### Finding the share of In replaced by Ga that gives In4AsP3 (Amm2) a chosen density

For In4AsP3 (Amm2) I look for the share of In replaced by Ga at which the density comes to 4.690 g/cm³, within 0.020 g/cm³, using PBE calculations in VASP 6.6.1. Runs are possible at 0, 25, 50, 75 and 100 %, and at no other settings.

To start, I take 75 % and get 4.453 g/cm³. This falls short of the target. To see which way the value moves, I add a run at 100 % and get 4.308 g/cm³. A straight line through the last two runs reaches the target at about 34 %. The nearest setting available is 25 %, which gives 4.691 g/cm³. That meets the target 4.690 g/cm³ within the tolerance, and I stop.